Which pressure gives Mg5ZnO6 (Cmmm) a mean nearest-neighbour distance of 2.0949 Å, within 0.0020 Å? We find out by calculation with PET-OMat-S in UPET. Runs are available only at 0, 2.5, 5 and 7.5 GPa.

First run: at 2.5 GPa, the result is 2.1140 Å.

At this point the value is too high. A known fact helps here: pressure usually brings the atoms closer together. It points the search toward 5 GPa. The value for 5 GPa is 2.1036 Å.

Fitting a straight line to the last two runs gives about 7.1 GPa. So the next run is at 7.5 GPa. It gives 2.0938 Å.

This meets the target within the tolerance. The search took three runs.